The task was to determine at which pressure ZnSe (rock salt) has a volume per atom of 18.0 Å³ to within 0.1 Å³. I answered it with MS-PBEl runs in VASP. The available settings are limited to 0, 2, 4 and 8 GPa, and I have no runs at any other value.

The first run, at 0 GPa, gave 19.1 Å³.

At this point the result is too high. I know that pressure lowers the volume per atom, so the next setting to try is 2 GPa. It gave 18.5 Å³.

From a straight line through the last two runs I expected the target near 3.7 GPa. The run at 4 GPa, the nearest setting, gave 18.0 Å³.

The result lies within the tolerance of the target, so no further runs are needed.